### Finding a crystal with a chosen phonon-limited resistivity at 300 K among crystals that contain tungsten

We search 10 crystals that contain tungsten for a phonon-limited resistivity at 300 K of 5.2 μΩ cm, within 1.0 μΩ cm. Each candidate needs its own calculation. These use PBEsol in the unnamed code.

We start from known values. The table shows the Fermi velocity of each candidate, taken from earlier calculations.

```
candidate  structure  mean Fermi velocity (×10⁵ m/s)
AgIrWMo         Pmm2                           3.922
TiWC2          P-4m2                           4.839
TaW        CsCl type                           7.211
TaNb2W       Heusler                           6.320
WMoC2           Imm2                           5.472
WMoN             R3m                           4.074
TiIrWMo        F-43m                           3.653
VWN              R3m                           3.469
NbWMo2          P2/m                           7.531
Ta2CuW        P4/mmm                           3.194
```

For crystals that contain tungsten, earlier results link two properties. A higher Fermi velocity mostly comes with a lower phonon-limited resistivity at 300 K. We pick candidates with this in mind.

The first calculation is for AgIrWMo. It gives 27.7 μΩ cm. The last result is too high. We therefore try TaNb2W, whose Fermi velocity of 6.320 ×10⁵ m/s is higher. This gives 9.1 μΩ cm. A straight line through the last two results puts the target at a Fermi velocity of about 6.823 ×10⁵ m/s. Of the remaining candidates, TaW comes nearest, with 7.211 ×10⁵ m/s. It gives 5.8 μΩ cm. TaW meets the target with 5.8 μΩ cm. The search took three runs.